**Matching a wanted effective hole mass within a set of crystals of space group Cm**

Here we search 13 crystals of space group Cm for an effective hole mass of 0.23 mₑ, allowing 0.01 mₑ. The calculations use r2SCAN in GPAW 26.7.0 and treat one candidate at a time. The crystal structures used here had been relaxed beforehand with PBE. Earlier calculations provide the band gap of every candidate, which we collect here.

```
candidate    band gap (eV)
Al4AsP3                1.8
Ge6SnTe6Se             0.5
AlGa7As8               0.8
Al8Sb3As5              1.1
AlGa3AsP3              1.8
Si7Ge3                 0.6
Ga7InAs3P5             1.3
Al2GaAsP2              1.9
AlGa5N6                2.6
AlGaSbP                0.9
InAlN2                 1.5
Al2Ga2Sb3As            0.6
Si11Ge                 0.8
```

In earlier results for crystals of space group Cm, crystals whose band gap is larger mostly have an effective hole mass that is larger. This gives us a reasonable order in which to try the candidates.

The first candidate is InAlN2, and its effective hole mass comes out as 0.44 mₑ. This is too high, so we turn to a crystal with a smaller band gap: AlGa7As8, whose band gap is 0.8 eV. It gives 0.11 mₑ. From a linear estimate based on the last two runs, the target should lie at a band gap near 1.1 eV. The closest candidate left is Al8Sb3As5, with 1.1 eV. Its result is 0.24 mₑ. That matches the target of 0.23 mₑ, so this is the crystal we wanted, and the search is complete after three runs.